The task is to find, among 13 crystals with the Heusler structure, one whose shear modulus is 23 GPa within 1 GPa. Candidates are calculated one by one with LDA, using SIESTA 5.4.2.

Values of the mean nearest-neighbour distance, known from earlier calculations, are available for all candidates and are gathered below.

| candidate | mean nearest-neighbour distance (Å) |
|---|---|
| MgNi2Sn | 2.6134 |
| NaLi2Pb | 2.9582 |
| LiGa2Ni | 2.4960 |
| LiIn2Rh | 2.7646 |
| LiGa2Pd | 2.6121 |
| LiGa2Pt | 2.6199 |
| Li2MgPb | 2.8850 |
| LiAlCu2 | 2.4793 |
| LiGa2Ru | 2.5745 |
| MgGaNi2 | 2.5034 |
| Hf2CoPd | 2.7427 |
| CsNa2Bi | 3.4538 |
| Li2CdSn | 2.8135 |

In the search that follows, one guide is the trend seen earlier for crystals with the Heusler structure: where the mean nearest-neighbour distance is larger, the shear modulus is mostly lower.

1. The first candidate is NaLi2Pb, whose shear modulus comes out at 19 GPa.
2. Below the target as it is, this result calls for a crystal with a smaller mean nearest-neighbour distance. The choice falls on Li2CdSn, with 2.8135 Å, which gives 26 GPa.
3. Fitting a straight line to the last two results gives about 2.8755 Å as the mean nearest-neighbour distance for the target. With 2.8850 Å, Li2MgPb is the nearest candidate left, and it comes out at 23 GPa.

With this result inside the tolerance, the search among the crystals stops here.